Finding the biaxial strain in the (001) plane at which BaSrCuO3 (Imm2) reaches a target volume per atom

We sought the biaxial strain in the (001) plane at which the volume per atom of BaSrCuO3 (Imm2) reaches 16.876 Å³, within 0.040 Å³, using PBE calculations in VASP. Runs can be carried out only at -2, -1, 0, +1 and +2 %, with no intermediate settings.

At 0 %, the initial run returns 16.421 Å³. With the current value too low, the choice of the next setting follows from the fact that stretching a crystal usually gives it more volume. Accordingly, +2 % is calculated next and yields 16.851 Å³. This agrees with the target of 16.876 Å³ within the tolerance, and the search therefore ends here.